The aim here is to find the pressure at which the volume per atom of GeSe (rock salt) reaches 19.88 Å³, to within 0.08 Å³. This was done with calculations using PBEsol in ABINIT 10.8.3. Only a fixed set of settings was available for the calculations, namely 0, 1.5, 3, 4.5 and 6 GPa, so the answer has to be one of these.

The search began with a run at 0 GPa, giving 21.49 Å³. It is known that pressure lowers the volume per atom. As the result up to this point was too high, this pointed towards 3 GPa, which gave 20.63 Å³. A straight line through the last two runs reaches the target at about 5.6 GPa. The nearest available setting is 6 GPa, which gives 19.92 Å³. This is close enough to 19.88 Å³ to meet the tolerance, and so the search ended.

All the calculations mentioned so far are collected in the table below, in chronological order.

\begin{tabular}{lr}
\hline
pressure (GPa) & volume per atom (Å³) \\
\hline
0 & 21.49 \\
3 & 20.63 \\
6 & 19.92 \\
\hline
\end{tabular}